Using r2SCAN in the unnamed code, the formation energy is calculated for one candidate after another, in order to find which of 9 crystals that contain zirconium reaches -0.77 eV/atom within 0.07 eV/atom. Earlier calculations provide the mean nearest-neighbour distance for every candidate, as shown below.

| candidate | mean nearest-neighbour distance (Å) |
|---|---|
| Zr3HfSi8 (Cm) | 2.56 |
| Zr2Hf4TiIrSi8 (Pm) | 2.55 |
| ZrGeO4 (P2_1/c) | 1.92 |
| ZrTiGe2O6 (Pmm2) | 1.94 |
| ZrTi3B8 (P6/mmm) | 1.96 |
| ZrGe2O6 (P-31m) | 1.91 |
| ZrTi2Mo3N6 (P3m1) | 2.14 |
| ZrHf2TiC2N2 (P4/mmm) | 2.20 |
| ZrSi2 (Cmcm) | 2.57 |

Among crystals that contain zirconium, a larger mean nearest-neighbour distance has in earlier results mostly gone with a higher formation energy, and the search is guided accordingly. The search begins with ZrTi3B8. Its formation energy is calculated to be -1.07 eV/atom. Since the value is too low, a candidate with a larger mean nearest-neighbour distance is chosen, namely ZrTi2Mo3N6 (2.14 Å). The calculation gives -1.04 eV/atom. The result lies below the target. The next choice is therefore ZrHf2TiC2N2, whose mean nearest-neighbour distance of 2.20 Å is larger. Its result is -1.54 eV/atom. The result for ZrHf2TiC2N2 moved away from the target, contrary to the rule of thumb. The mean nearest-neighbour distance is therefore not all that determines the result. The search continues. As the value falls short of the target, the next candidate should have a larger mean nearest-neighbour distance. This is Zr2Hf4TiIrSi8, at 2.55 Å, which gives -0.75 eV/atom. The result matches the target of -0.77 eV/atom within the tolerance, so this crystal is the one looked for, found after four runs.